Calculations with PBEsol, run in Quantum ESPRESSO, are used to find the strain along [010] under uniaxial stress that brings the mean nearest-neighbour distance of YAl2N3 (Cmc2_1) to 1.942 Å, allowing 0.001 Å either way. Only certain settings are open to the calculations here, namely -2, -1, 0, +1 and +2 %.

The opening run is made at 0 % and returns 1.948 Å. At this point the value is too high. It is well established that stretching a crystal usually moves its atoms apart, so -1 % is the sensible next step. It gives 1.945 Å.

A linear estimate from the last two runs points to roughly -2.0 %, so the next run is at -2 %, the nearest available, giving 1.942 Å. Close enough to the target of 1.942 Å, that result ends the search.